The target is a Debye temperature of 256 K, within 10 K, among 12 crystals of space group I4mm. Each candidate is calculated separately with SevenNet-0 in SevenNet 0.13.0.

The mean atomic mass of each candidate is already known:

```
candidate	mean atomic mass (u)
YScInN3	48.45
HfPtBi	194.18
BaLaAlO4	52.46
In2Ni3Ag	85.60
Y4BrCl3O4	50.49
Ti4V4Mn4FeCo3	52.98
Co2Ni2RuSi10	41.14
BaCo2AsP	72.22
BaAuSi2Ge	92.62
ZrHfTiN3	59.93
Ta2V2Si4As3P	69.32
LaAl3Hg	84.09
```

The choice is guided by earlier results for crystals of space group I4mm: where the mean atomic mass is higher, values of Debye temperature are mostly lower.

Calculated first, ZrHfTiN3 gives 526 K.

This is above the target. A candidate with a higher mean atomic mass should help, and BaAuSi2Ge has one, at 92.62 u. Its result is 163 K.

Through the last two results, a straight line meets the target near a mean atomic mass of 84.24 u. LaAl3Hg, with 84.09 u, is closest of those left and gives 171 K.

That is too low, so a crystal with a lower mean atomic mass comes next: Ta2V2Si4As3P, with 69.32 u. It gives 315 K.

By a straight line through the last two points, the target lies at a mean atomic mass near 75.37 u. The closest candidate left, BaCo2AsP at 72.22 u, yields 262 K.

Being close enough to 256 K, this crystal ends the search.